# Adjusting the pressure to obtain a chosen volume per atom for TiCoSb (half-Heusler)

This part of the report searches for the pressure that gives TiCoSb (half-Heusler) a volume per atom of 16.174 Å³, within 0.040 Å³, based on calculations with AM05 in SIESTA. Only the settings 0, 2, 4 and 8 GPa were available for the runs.

The search begins at 0 GPa, where the result is 16.392 Å³.

Physics gives a clear hint here: pressure lowers the volume per atom. With the value too high, the next setting to try was 4 GPa, and it produced 16.000 Å³.

A straight line through the last two runs reaches the target at about 2.2 GPa, so the next run was made at the nearest available setting, 2 GPa, which gives 16.187 Å³.

Since this result lies within the tolerance, the search was complete after three runs.